At which biaxial strain in the (001) plane does the strain normal to the plane of GaInN2 (Pmn2_1) reach 0.6 %, within 0.1 %? This is answered here by calculations with PBE in VASP 6.6.1. The runs were limited to -2, -1, +1 and +2 %, and any answer has to be chosen from among these settings.

We begin at +1 %, where the calculation gives −0.6 %.

Because a crystal that is stretched in a plane usually gets thinner across it, a result that is too low tells us which side to search on. The next run uses −1 % and gives 0.6 %. This is close enough to 0.6 % to stop, after two runs in total.